Finding the biaxial strain in the (0001) plane that gives Sb2Te2Se (R3m) the density we want

At what biaxial strain in the (0001) plane does the density of Sb2Te2Se (R3m) reach 6.40 g/cm³, to within 0.01 g/cm³? In this example we answer that question with PBE+D3(BJ) calculations in VASP. You cannot pick any setting you like, though. A run can be carried out at -1.6, -0.8, 0, +0.8 and +1.6 % only.

Starting at 0 %, we obtain 6.50 g/cm³. So far the value is too high. Since stretching a crystal usually lowers its density, the next setting to try is +1.6 %, which gives 6.40 g/cm³. That falls within the tolerance, and the search is complete.